## Which of the crystals that contain gallium has the wanted formation energy?

Which of 12 crystals that contain gallium has a formation energy of −0.69 eV/atom, within 0.06 eV/atom? We calculate the formation energy for one candidate at a time with LDA in SIESTA.

The table below gives the mean nearest-neighbour distance for each candidate, as obtained in earlier calculations.

| candidate | structure | mean nearest-neighbour distance (Å) |
|---|---|---|
| LiGaSe2 | Pna2_1 | 2.42 |
| Ga2SeS | R3m | 2.39 |
| Ga4As3P | Amm2 | 2.40 |
| Ga2InAs2P | P3m1 | 2.45 |
| Mg2Zn4GaIn3O12 | Pm | 1.97 |
| Ga3In4BSb8 | P3m1 | 2.57 |
| GaAgO2 | R3m | 1.92 |
| Ga4Sb3As | Cm | 2.54 |
| AlGaS3 | R-3 | 2.36 |
| GaAlN2 | Pmn2_1 | 1.89 |
| GaInBiSb | R3m | 2.74 |
| AlGaSe3 | R-3 | 2.51 |

Previous results for crystals that contain gallium point to a simple trend, in which those with a larger mean nearest-neighbour distance mostly also have a higher formation energy. The choice of candidates follows this trend.

Our first choice is GaAgO2. Its formation energy is −1.22 eV/atom.

The result is below the target, so we pick a crystal with a larger mean nearest-neighbour distance. AlGaS3, at 2.36 Å, gives −1.09 eV/atom.

Too low, so we move to a larger mean nearest-neighbour distance and try AlGaSe3 (2.51 Å). Its result is −0.68 eV/atom.

With this result inside the tolerance, the search has found its crystal after three runs.